For SiGe (zinc blende), which pressure gives a maximum zone-centre phonon frequency without LO shift of 437.1 cm⁻¹ within 1.0 cm⁻¹? Calculations with LDA in the unnamed code answer this. The calculations cover 0, 2, 4 and 6 GPa. No other settings are available.

At 0 GPa, the first calculation gives 411.6 cm⁻¹. Too low on the first run, which used an end setting. The remaining settings all lie on one side. Next: 4 GPa. Result: 429.6 cm⁻¹. The last two points, joined by a straight line, hit the target near 5.7 GPa. Next run: 6 GPa. Result: 437.7 cm⁻¹. 437.7 cm⁻¹ at 6 GPa is close enough to 437.1 cm⁻¹. The search ends after three runs.

Table of all runs, in the order performed:

| pressure (GPa) | max. phonon at Γ, no LO shift (cm⁻¹) |
|---|---|
| 0 | 411.6 |
| 4 | 429.6 |
| 6 | 437.7 |